Screening crystals that contain germanium for a target minimum direct gap

Task: find which of 15 crystals that contain germanium has a minimum direct gap of 3.88 eV, within 0.20 eV. Minimum direct gap calculated one candidate at a time with HSE06@PBE in GPAW. Input structures: relaxed with PBEsol. Known mean atomic mass for all candidates:

| candidate | mean atomic mass (u) |
|---|---|
| Ge2SeSO6 (Pm) | 35.2 |
| Tl2Ge2I3Br3 (Cm) | 117.4 |
| KGaGeO4 (P6_3) | 35.1 |
| SiGeSn4O8 (P3m1) | 50.3 |
| GeSiC2 (P-4m2) | 31.2 |
| SiGeO4 (P321) | 27.5 |
| Mg2SiGeO6 (R3) | 24.5 |
| HfGeO4 (I-4m2) | 52.5 |
| ZrGeO4 (P-4m2) | 38.0 |
| Ge3P4 (P31c) | 48.8 |
| Ge6Te5S (P1) | 92.2 |
| SiGe5 (I-4m2) | 65.2 |
| MgGeO3 (C2/m) | 29.0 |
| Cs2GePbI6 (Fm-3m) | 130.7 |
| SiGe3Sn2N8 (Pm) | 42.5 |

Among crystals that contain germanium, those with a higher mean atomic mass have mostly had a smaller minimum direct gap in earlier results, so the search uses mean atomic mass as a guide. SiGe3Sn2N8 first. Result 2.83 eV. This is too low, so the next candidate has a lower mean atomic mass: Mg2SiGeO6, with 24.5 u. It gives 6.56 eV. A line through the last two points gives mean atomic mass near 37.4 u. ZrGeO4, at 38.0 u, is nearest. Result 2.54 eV. From the last two results, linearly, target at mean atomic mass ≈ 33.5 u. KGaGeO4 comes closest with 35.1 u and gives 5.15 eV. Too high, so the search moves to a higher mean atomic mass. Ge2SeSO6, with 35.2 u, gives 3.98 eV. This crystal fits. No further candidates checked.